This search covers 15 crystals of space group P4/nmm. The target is a density of 12.500 g/cm³, within 0.400 g/cm³, calculated with PBEsol in the unnamed plane-wave code for one candidate at a time.

Each candidate's mean atomic mass is known beforehand and given in the table.

```
candidate   mean atomic mass (u)
WSiGe                       94.9
ZrAg                        99.5
LiFeP                       31.3
LaPbO                      120.7
SmClO                       67.3
KAgTe                       91.5
YPt2Si2                    107.0
LiCuS                       34.2
BaSrHfTiO6                  54.7
ZrAu                       144.1
LuNiBC                      64.1
KMgP                        31.5
LaPt2Si2                   117.0
TaVGe                      101.5
MgAlSi                      26.5
```

The choice is guided by earlier results for crystals of space group P4/nmm: in these, a higher mean atomic mass mostly accompanies a higher density.

The first candidate is BaSrHfTiO6, whose density comes out as 6.894 g/cm³.

This is too low, so a crystal with a higher mean atomic mass is taken next: LaPt2Si2, whose mean atomic mass is 117.0 u. It gives 10.863 g/cm³.

By a linear estimate from the last two results, the target corresponds to a mean atomic mass of about 142.7 u. The nearest remaining candidate is ZrAu, at 144.1 u. It gives 12.377 g/cm³.

This crystal is the one sought, and the search ends here.